I looked for the strain along [111] under uniaxial stress that gives GaAs (zinc blende) a density of 5.289 g/cm³, allowing 0.006 g/cm³ either way. The calculations use bond-order in LAMMPS 22 Jul 2025. The available runs cover -4.5, -3, -1.5 and 0 % and nothing in between.

Starting at -4.5 %, I obtain 5.412 g/cm³.

At this point the value was too high, and it is known that stretching a crystal usually lowers its density. Following that, I tried -3 %, which gave 5.370 g/cm³.

The linear estimate from the last two points is -0.1 %. I take 0 % as the nearest available setting. It gives 5.287 g/cm³.

That is within the tolerance, so I ended the search here after three runs.